## HfTi3O8 (Cmmm): setting the effective hole mass by biaxial strain in the (010) plane

Using VASP with PBEsol, we look for the biaxial strain in the (010) plane at which the effective hole mass of HfTi3O8 (Cmmm) comes to 2.413 mₑ, to within 0.010 mₑ. Runs are possible only at -1.5, -0.75, 0, +0.75 and +1.5 %.

Starting at -1.5 % yields 2.608 mₑ.

Too high: that was the outcome of the first run, made at the end of the available range. With the search now confined to one side, -0.75 % is tried next and gives 2.508 mₑ.

Drawing a straight line through the last two points puts the target near -0.04 %, so 0 % comes next and gives 2.460 mₑ.

By a linear estimate, the target lies at about +0.73 %. Running at the nearest setting, +0.75 %, yields 2.414 mₑ.

The target of 2.413 mₑ is met within the tolerance, and the search is complete after four runs.